Which of 15 crystals of space group P4/mmm reaches a band gap of 2.201 eV, within 0.090 eV? We answer by computing candidates in turn with PBEsol in CP2K 2026.2. Previous calculations provide the formation energy for all candidates. The table below collects them.

| candidate | formation energy (eV/atom) |
|---|---|
| NaLaPb2O6 | -1.4514 |
| LaAl2BiO6 | -2.6761 |
| Al2SbAs | -0.0239 |
| HfTiSn2O6 | -2.4433 |
| Mn2CoPd | -0.1075 |
| SrHfAl2O6 | -3.0269 |
| Ba2SrSn3O9 | -2.1703 |
| CaSc2HfO6 | -2.9080 |
| YScAs2 | -1.4497 |
| BaTiAl2O6 | -2.6311 |
| PdPt | -0.0287 |
| Sr2CaAsBr3 | -1.8581 |
| SrMgS2 | -1.6354 |
| BaZrAl2O6 | -2.9660 |
| HfTi2MoN4 | -1.6165 |

Among crystals of space group P4/mmm, those with a higher formation energy mostly have a smaller band gap, according to earlier results. The search uses this trend. The first candidate is BaZrAl2O6. Its band gap comes out as 1.684 eV. The result is too low. We therefore pick a crystal with a lower formation energy: SrHfAl2O6, at -3.0269 eV/atom. It gives 2.173 eV. The target, 2.201 eV, is thus met by this crystal. In total the search took two runs.